Volume per atom of ZnTe (zinc blende) as a function of share of Te replaced by S

Exercise: at which share of Te replaced by S does the volume per atom of ZnTe (zinc blende) reach 27.591 Å³, within 0.500 Å³? We answer this with r2SCAN calculations in the unnamed plane-wave code. Consider only 0, 25, 50, 75 and 100 %, since runs at any other setting are not possible here.

At 100 %, the calculation yields 19.566 Å³. At the outermost setting the value is too low. The remaining candidates all lie on one side, and the next is 75 %. This run gives 21.663 Å³. From the last two runs, a linear estimate gives 4 %. The run at the nearest setting, 0 %, yields 28.563 Å³. The target lies between the results at 0 % and 75 %. The next run is therefore at 50 %, between them. It gives 23.840 Å³. Between 0 % and 50 % the value passes the target, so the next setting is 25 %. The result is 26.138 Å³. The target 27.591 Å³ is bracketed by the adjacent settings 0 % and 25 %, but no setting gives a result within the tolerance. Of the two, 0 % is closer, at 28.563 Å³. A linear estimate places the target at about 10 %.